Calculations at the r2SCAN level with the unnamed code were used to find the pressure for which the mean nearest-neighbour distance of LaAl2BiO6 (P4_2/mcm) equals 1.9973 Å to within 0.0020 Å. The available settings are restricted to 0, 4, 8, 12 and 16 GPa.

At 0 GPa, a value of 2.0211 Å was obtained.

The value obtained so far was too high. Since pressure usually brings the atoms closer together, the search moved to 4 GPa, which gave 2.0089 Å.

The target is reached at about 7.8 GPa according to a straight line through the last two results. At 8 GPa, the closest available setting, 1.9976 Å was found.

Agreement within the tolerance was thereby reached after three runs, and the search was ended.